Using MS2 in VASP 6.6.1, we calculated the minimum direct gap of one candidate at a time, looking among 11 crystals of 5 elements for a value of 4.401 eV within 0.100 eV. We took the crystal structures as previously relaxed with PBEsol. Before any runs were made, the mean atomic mass of every candidate was available, and the table listed it.

```
candidate	structure	mean atomic mass (u)
Al2GaIn3As3P3	Cm	65
Ca2MgCdI2N2	Cmm2	62
BaLaPbPO6	F-43m	61
Na6S2ClO8F	Fm-3m	21
BaSrHfPbO6	P4_2/mmc	71
Hg3Pb3TeSe2S3	P31m	134
Na6Se2ClO8F	Fm-3m	27
Na6Te2ClO8F	Fm-3m	32
SrHfTiPbO6	Pmmm	62
Ca2MgHgI2N2	Cmm2	73
BaSrZrHfO6	P4_2/mmc	59
```

For crystals of 5 elements, earlier results indicated that a higher mean atomic mass mostly went with a smaller minimum direct gap. We used this to choose among the candidates.

We began with BaSrZrHfO6 and obtained 3.703 eV.

The last value fell short of the target, so Na6Te2ClO8F, with its lower mean atomic mass of 32 u, was calculated next, giving 3.420 eV.

Against expectation, Na6Te2ClO8F took the result further from the target. This showed that more than mean atomic mass was involved, and the search continued. Since the value was below the target, the search moved to a lower mean atomic mass with Na6S2ClO8F, at 21 u, which gave 5.351 eV.

Drawing a straight line through the last two results, we estimated that the target lay at a mean atomic mass of about 26 u. The closest remaining candidate was Na6Se2ClO8F (27 u), which gave 4.392 eV.

With the value inside the tolerance around the target of 4.401 eV, this crystal was the answer, found after four runs.